Which of 12 crystals of three elements has a mean nearest-neighbour distance of 2.0305 Å, within 0.0300 Å? We calculate the mean nearest-neighbour distance one candidate at a time with r2SCAN+D3(BJ)-ATM in the unnamed plane-wave code. The mean atomic mass of each candidate is already known:

| candidate | mean atomic mass (u) |
|---|---|
| ScBN2 (R-3m) | 20.95 |
| Al3Sb2As (P3m1) | 66.56 |
| NbPO4 (Cmcm) | 31.31 |
| GaCuO2 (P6_3/mmc) | 41.32 |
| Nb2SeS (P-6m2) | 74.21 |
| NaAlTe2 (Amm2) | 76.29 |
| KNbO3 (C2/m) | 36.00 |
| GaInP2 (P-4m2) | 61.62 |
| Al2GaP3 (P3m1) | 36.10 |
| Sn4Se7S (Pm) | 88.31 |
| ZrHfO4 (I-4m2) | 55.62 |
| SrAgO2 (P4/mmm) | 56.87 |

Earlier results show a trend for crystals of three elements. A higher mean atomic mass usually comes with a larger mean nearest-neighbour distance. We choose candidates with this in mind.

The first candidate is SrAgO2. Its mean nearest-neighbour distance comes out as 2.2410 Å. This is too high, so we pick a crystal with a lower mean atomic mass: GaCuO2, at 41.32 u. It gives 1.8809 Å. The linear estimate is a mean atomic mass of about 47.78 u. The closest remaining candidate is ZrHfO4, at 55.62 u, which gives 2.0633 Å. The search ends without a match. The results so far and the search rule point to a mean atomic mass between 41.32 u and 55.62 u. No untried candidate lies in that range. The closest result was for ZrHfO4, at 2.0633 Å.